This search looks among 10 crystals that contain lead for a minimum direct gap of 7.4 eV within 0.1 eV. Each candidate is calculated in turn with HSE06@PBE in GPAW. As input, the calculations used structures previously relaxed with LDA.

Known values of mean atomic mass for the candidates are collected below.

| candidate | structure | mean atomic mass (u) |
|---|---|---|
| Cs2SnPbI6 | P4/m | 135.3 |
| Cs2CdPbBr6 | Pmm2 | 106.5 |
| MgPbTeSe | P3m1 | 109.5 |
| PbClF | half-Heusler | 87.2 |
| Sr2ZrPbO6 | P4/mmm | 57.0 |
| SnPbO3 | cubic perovskite | 74.8 |
| SiPbF6 | R-3 | 43.7 |
| CsPbF3 | cubic perovskite | 79.4 |
| Cs2SnPbI6 | Pmc2_1 | 135.3 |
| Pb4ICl7 | Pm | 100.3 |

For crystals that contain lead, earlier results indicate that minimum direct gap mostly falls where mean atomic mass is higher. The search uses this to pick candidates.

For the first candidate, SnPbO3, the minimum direct gap comes out at 4.1 eV. Since the result is too low, SiPbF6 is chosen next for its lower mean atomic mass of 43.7 u, and it gives 7.4 eV. That matches 7.4 eV closely enough, so the search stops after two runs.